# Finding a crystal with a set band gap among crystals that contain indium

The task is to find, among 10 crystals that contain indium, a crystal whose band gap is 3.552 eV to within 0.050 eV. Each candidate is calculated separately using VASP with HSE03. The starting point was a set of structures relaxed earlier with PBE+D3(BJ).

Here is the mean atomic mass of every candidate, known in advance.

| candidate | mean atomic mass (u) |
|---|---|
| GaInSe2 (P-6m2) | 85.6 |
| TaInCl8 (P2) | 57.9 |
| GaIn3Se4 (Pm) | 91.3 |
| InSb3Te3Se3 (Cm) | 110.0 |
| ScInCS (P3m1) | 51.0 |
| GaInS2 (P-6m2) | 62.2 |
| Ga3InTeSe3 (P3m1) | 86.1 |
| GaInSe2 (R3m) | 85.6 |
| In2TeSe (R3m) | 109.1 |
| GaInTe2 (P-6m2) | 109.9 |

Earlier results for crystals that contain indium indicate that the band gap tends to be smaller when the mean atomic mass is higher, so I chose candidates with this in mind.

The first candidate is In2TeSe, with a band gap of 0.480 eV.

The value is too low. So the next pick is TaInCl8, whose mean atomic mass is lower, at 57.9 u. It gives 3.528 eV.

I therefore ended the search here, since this is the crystal I set out to find.